# Finding the biaxial strain in the (0001) plane that gives CdHgTeS (P3m1) a chosen density

The target is a density of 6.560 g/cm³ for CdHgTeS (P3m1), with a tolerance of 0.009 g/cm³. We vary the biaxial strain in the (0001) plane and calculate each setting with PET-OMat-S+D3(BJ) in UPET. We can run the calculation at -0.8, 0, +0.8 and +1.6 %, and at no other setting.

The first run, at 0 %, gives 6.495 g/cm³.
The result so far is too low, and stretching a crystal usually lowers its density. On that basis the search continues with −0.8 %, which returns 6.559 g/cm³.
This meets the target of 6.560 g/cm³ within the tolerance, so no further runs are needed.